Here the aim is to find, among 11 crystals that contain molybdenum, one with a mean nearest-neighbour distance of 2.470 Å, within 0.020 Å. The calculations use r2SCAN+rVV10 in the unnamed plane-wave code and cover one candidate at a time.

For each candidate, the known mean atomic mass is listed below.

| candidate | structure | mean atomic mass (u) |
|---|---|---|
| NbMoS4 | P-6m2 | 52.8 |
| Cu4Mo | I4/m | 70.0 |
| MoSe2 | R3m | 84.6 |
| HfNbMo2N4 | P3m1 | 64.9 |
| WMo3Te5S3 | Cm | 100.5 |
| TiMo3Te8 | P-6m2 | 113.0 |
| ZrMo3N4 | P-3m1 | 54.4 |
| Ni4Mo | I4/m | 66.1 |
| Ru6MoSi6 | P6/mmm | 67.0 |
| NbMoSe3S | Pmm2 | 76.3 |
| TiTaMo2Te8 | Pmm2 | 120.1 |

Earlier work on crystals that contain molybdenum gives a rule. A higher mean atomic mass mostly means a larger mean nearest-neighbour distance. The search follows this rule.

ZrMo3N4 is the first candidate. Its mean nearest-neighbour distance is 2.182 Å. This is too low. So the next candidate should have a higher mean atomic mass. It is MoSe2, with a mean atomic mass of 84.6 u. It gives 2.528 Å. A linear estimate from the last two results places the target near a mean atomic mass of 79.5 u. The closest remaining candidate is NbMoSe3S (76.3 u). It gives 2.503 Å. A straight line through the last two results puts the target at a mean atomic mass of about 65.3 u. Of the candidates left, HfNbMo2N4 comes nearest, at 64.9 u. It gives 2.165 Å. On a straight line through the last two points, the target lies at a mean atomic mass of about 75.2 u. Cu4Mo, with 70.0 u, is nearest among those left. Its result is 2.478 Å. This crystal fits. Five runs were made in all.